# The biaxial strain in the (001) plane needed for a target density in SiGe2Sn (P-4m2)

For SiGe2Sn (P-4m2) we search for the biaxial strain in the (001) plane that gives a density of 4.600 g/cm³ within 0.008 g/cm³. Each run is a PBE calculation in GPAW. Calculations can be done at -1, 0, +1 and +2 %, and at no other setting.

At 0 % the result is 4.717 g/cm³. The current result is too high. It helps to recall that stretching a crystal usually lowers its density. Following that, we moved to +2 %, with a result of 4.606 g/cm³. That meets the target of 4.600 g/cm³ within the tolerance, so no further runs are needed.